# The biaxial strain in the (0001) plane at which BN (P-6m2) reaches a target band gap

For BN (P-6m2), we search for the biaxial strain in the (0001) plane that brings the band gap to 4.314 eV. A result within 0.010 eV counts as a match. The method is LDA, and the program is ABINIT 10.8.3. The runs are limited to -3, -2, -1 and 0 %.

The first run is at 0 %. It gives 4.233 eV. The search started at one end of the range, and the result was too low. That leaves only the settings on one side. I chose -2 % for the next run. The result was 4.340 eV. The results at -2 % and 0 % are on either side of the target. We try -1 %, which lies between them. This gives 4.287 eV. The settings -2 % and -1 % are neighbours. The target of 4.314 eV lies between their results. Neither result is within the tolerance. The closest one is -2 %, with 4.340 eV. A straight line between the two results reaches the target at about -1.5 %.